Goal: which of 13 sheets that contain tellurium has an interlayer binding energy of 0.618 J/m², within 0.010 J/m²? Interlayer binding energy calculated one candidate at a time, with PET-OMat-S+D3(BJ) in UPET.

Each candidate already has a calculated layer spacing. The values are below.

```
candidate                           form  layer spacing (Å)
Al2TeSe    turned 180°, Se over a hollow               8.24
InSbTeSe2           parallel, Te over Se              10.36
Bi2TeSe2            parallel, Se over Bi               9.99
BiSbTeSe2        turned 180°, Se over Te               9.78
Bi2Te3              parallel, Te over Bi              10.48
InTe                parallel, Te over In               8.68
WTeSe                parallel, Te over W               6.69
ZnSnTe2    turned 180°, Te over a hollow               8.02
MoTeS         parallel, Te over a hollow               6.35
MnBi2Te4            parallel, Te over Te              14.55
GaTe          parallel, Te over a hollow               8.21
GaInTeS           turned 180°, S over Ga               8.16
WTeS                  parallel, S over W               6.43
```

Among sheets that contain tellurium, earlier results link a larger layer spacing to a lower interlayer binding energy in most cases. The choice follows this.

1. First candidate: GaTe. Interlayer binding energy: 0.297 J/m².
2. Under target, so smaller layer spacing next. Candidate MoTeS, layer spacing 6.35 Å. Result: 0.618 J/m².

This is the crystal we were looking for. The search ends.